### Search over biaxial strain in the (001) plane for a target band gap of BiFeO3 (P4mm)

For BiFeO3 (P4mm), the biaxial strain in the (001) plane is sought at which the band gap equals 0.34 eV to within 0.01 eV. The runs were made in VASP with rev-vdW-DF2. Calculations can be carried out only at the following settings: -0.8, 0, +0.8 and +1.6 %.

A first run was made at 0 %, giving 0.43 eV. The result is too high. Since one run does not show which way to go, a second run was made at +1.6 %, giving 0.53 eV.

A linear estimate from the last two runs places the target near -1.44 %. The closest available setting is -0.8 %, where 0.34 eV was obtained. The search was completed after three runs: -0.8 % gives 0.34 eV, which meets the target.

A summary of all runs is given below, arranged in the order of their execution.

| strain (%) | band gap (eV) |
|---|---|
| 0 | 0.43 |
| 1.6 | 0.53 |
| -0.8 | 0.34 |